The mean nearest-neighbour distance of ScGaIn2N4 (Cmmm) should come to 2.229 Å, within 0.001 Å. The strain along [001] under uniaxial stress that achieves this is sought with PET-OMat-S in UPET 0.3.1. Runs are possible only at 0, +0.75, +1.5 and +2.25 %.

Starting at 0 % yields 2.235 Å. Already at an end of the range, the first run gave a value that is too high. That leaves settings on one side only. Next is +1.5 %, which gives 2.228 Å.

That is within the tolerance of the target, so the search ends. By interpolation between runs, about +1.286 % would give exactly 2.229 Å.